### Determination of the strain along [010] under uniaxial stress at which Cs3RbCl4 (Cmmm) attains a given minimum direct gap

The question to be answered is at which strain along [010] under uniaxial stress the minimum direct gap of Cs3RbCl4 (Cmmm) reaches 4.59 eV, within 0.01 eV. It is answered by calculations with LDA in SIESTA. The calculations were performed on structures previously relaxed with PBE. Calculations can be carried out at the following settings only: -1, 0, +1 and +2 %.

The first run, at +1 %, gives 4.54 eV. The value falls short of the target, but one run does not show which way to go. A further run at −1 % is made, and 4.61 eV is obtained. A straight-line estimate from the last two runs gives approximately −0.4 %. The nearest possible setting, 0 %, is taken, and a value of 4.59 eV results. Since this lies within the tolerance, no further run is needed.